## Density of GeSnO4 (P2/c) as a function of biaxial strain in the (001) plane

For GeSnO4 (P2/c), the biaxial strain in the (001) plane is varied until the density is within 0.02 g/cm³ of 6.47 g/cm³. The runs use PBE in VASP. The available settings are limited to -2, -1, 0, +1 and +2 %.

The initial run is at -1 %. It gives 6.56 g/cm³. The value so far is too high. Since stretching a crystal usually lowers its density, the next setting is 0 %, which gives 6.48 g/cm³. This is within the tolerance, and the search ends here.